Among 11 crystals that contain zirconium, I searched for one with a band gap of 0.841 eV, within 0.100 eV. The calculations used SCAN in VASP, one candidate per run. I took structures that had already been relaxed with PBEsol. The mean atomic mass is already known for each candidate. Here it is:

| candidate | structure | mean atomic mass (u) |
|---|---|---|
| ZrMn6Al3As3 | P-6m2 | 55.89 |
| Ba2ZrPbO6 | I4/m | 66.91 |
| BaZrAl2O6 | R32 | 37.85 |
| Zr3CN | R3m | 59.94 |
| ZrRuN2 | R-3m | 55.08 |
| ZrS2 | Pca2_1 | 51.78 |
| Sr2ZrSnO6 | Pmm2 | 48.12 |
| Zr2AuBiO6 | P4/mmm | 68.44 |
| Zr3Sn3N8 | R-3m | 52.99 |
| ZrHf2TiO8 | Pmm2 | 52.01 |
| K2ZrWO6 | P4/mmm | 44.93 |

Among crystals that contain zirconium, a higher mean atomic mass mostly goes with a smaller band gap. That is what earlier results show. It guided my choice here.

I started with BaZrAl2O6, which gives 3.528 eV. That is too high. So the next candidate has a higher mean atomic mass: ZrRuN2, at 55.08 u. It gives 0.887 eV. That matches the target of 0.841 eV. The search ends with this crystal, after two runs.